For Bi2Te (P4/nmm), the question is which pressure gives a density of 10.282 g/cm³, to within 0.020 g/cm³. It is answered with PBE+D3(BJ) calculations in VASP 6.6.1. Calculations are restricted to 0, 0.5, 1, 1.5 and 2 GPa, with no values in between.

At 0 GPa, the first result is 10.066 g/cm³. With the result too low and given that pressure raises the density, the search moves to 0.5 GPa: 10.181 g/cm³. A linear estimate from the last two runs puts the target near 0.94 GPa. The closest setting available, 1 GPa, gives 10.288 g/cm³. This meets the target: 10.288 g/cm³ at 1 GPa, after three runs.